This record covers a search among 12 crystals that contain zinc for a minimum direct gap of 2.94 eV within 0.08 eV. The minimum direct gap of each candidate was calculated individually, using WC in SIESTA 5.4.2. The table below records the mean nearest-neighbour distance of each candidate, as obtained in earlier calculations.

```
candidate,structure,mean nearest-neighbour distance (Å)
ZnSe,P4_2/mnm,2.4442
ZnBe3Se4,P3m1,2.2514
ZnBeTeSe,P3m1,2.4091
Zn3CdS4,P3m1,2.3384
MgZnSe2,P-4m2,2.5101
ZnGeN2,Pna2_1,1.9110
HgZnTe2,R3m,2.6845
ZnSiO3,C2/m,1.7711
Zn3Cd2Se2S3,R3m,2.4188
MgZn2S3,I-4m2,2.3641
Zn4Hg4Se3S5,Cm,2.3921
Zn4CdSnO6,R3,2.0134
```

The choice was guided by earlier results for crystals that contain zinc, among which a larger mean nearest-neighbour distance mostly went with a smaller minimum direct gap.

The search started with ZnSe, which gave 1.44 eV. Since the value fell short of the target, ZnGeN2 was chosen for its smaller mean nearest-neighbour distance of 1.9110 Å. The result was 1.86 eV. The value was below the target. ZnSiO3 followed, with a smaller mean nearest-neighbour distance of 1.7711 Å, and yielded 2.98 eV. This crystal matched the requirement, and the search ended after three runs.